**Selecting from crystals of three elements by isotopically pure lattice thermal conductivity at 300 K**

The task is to find which of 12 crystals of three elements has an isotopically pure lattice thermal conductivity at 300 K of 4.4 W/(m K), within 0.9 W/(m K). The isotopically pure lattice thermal conductivity at 300 K is calculated for one candidate at a time, with PBEsol in VASP.

The Debye temperature of each candidate is known from earlier calculations. The table lists these values.

```
candidate,elastic Debye temperature (K)
LaScO3 (P-6m2),378.82
MgSnO3 (R-3),553.75
KSnAs (P6_3mc),212.47
Mg2SnO4 (spinel),549.65
Na6SeS2 (I4/mmm),325.29
ScAlP2 (P3m1),293.60
Al2InSb3 (P3m1),245.69
GaInN2 (I-42d),472.91
CdTiO3 (R-3),441.24
Ba3SeS2 (P-3m1),238.22
BaMg2Sb2 (P-3m1),249.33
VRuSb (half-Heusler),312.96
```

For crystals of three elements, earlier results link Debye temperature and isotopically pure lattice thermal conductivity at 300 K. A higher value of one mostly comes with a higher value of the other. The choice of candidates follows this. GaInN2 is calculated first. It gives 61.3 W/(m K). The value is above the target. The next candidate should have a lower Debye temperature. KSnAs has 212.47 K, and it gives 2.7 W/(m K). By a straight line through the last two points, the target lies near a Debye temperature of 220.03 K. Of the candidates left, Ba3SeS2 is closest, with 238.22 K. It yields 4.1 W/(m K). Ba3SeS2 gives 4.1 W/(m K), close enough to 4.4 W/(m K). No further candidate is needed.